This entry searches 8 crystals of space group P-6m2 for one with an elastic constant C11 of 192.71 GPa, within 8.00 GPa. Each candidate is calculated in turn with PET-OMat-S in UPET. Earlier calculations already give the volume per atom for every candidate, as listed here.

| candidate | volume per atom (Å³) |
|---|---|
| CoCuPt2 | 13.781 |
| FeNi9 | 10.886 |
| TiTaN2 | 10.176 |
| Ti4PdSi | 15.878 |
| LaAlGa | 24.652 |
| Co3NiCu3Ag | 12.097 |
| Ir4SiGe | 14.364 |
| Ba3BiP | 50.315 |

The choice here is guided by earlier results for crystals of space group P-6m2, where a larger volume per atom has mostly come with a lower elastic constant C11.

The search starts with CoCuPt2, which gives 330.87 GPa.

That is too high, so the next candidate has a larger volume per atom: Ti4PdSi, with 15.878 Å³. It gives 202.34 GPa.

Since the result is above the target, a crystal with a larger volume per atom comes next. LaAlGa, at 24.652 Å³, gives 141.04 GPa.

Here the search comes to an end. Going by the rule that guided it and the results in hand, the crystal being sought would have a volume per atom between 15.878 Å³ and 24.652 Å³. None of the candidates still untried falls there. For reference, the closest result was 202.34 GPa, obtained for Ti4PdSi.